The question for Ge (diamond) is at which thickness of a hydrogen-capped film with (111) faces its band gap reaches 0.36 eV, within 0.02 eV. I am answering it with PBE calculations in GPAW. My runs are restricted to 6.7, 10, 13.3 and 16.6 Å.

My first calculation was at 13.3 Å. The result is 0.26 eV. The value is below the target, and with a single point I cannot tell which way to move. I tried 6.7 Å next and got 0.58 eV.

With the target bracketed by 6.7 Å and 13.3 Å, I chose 10 Å between them. The result is 0.35 eV. With that, the target of 0.36 eV is met within the tolerance, after three runs in total.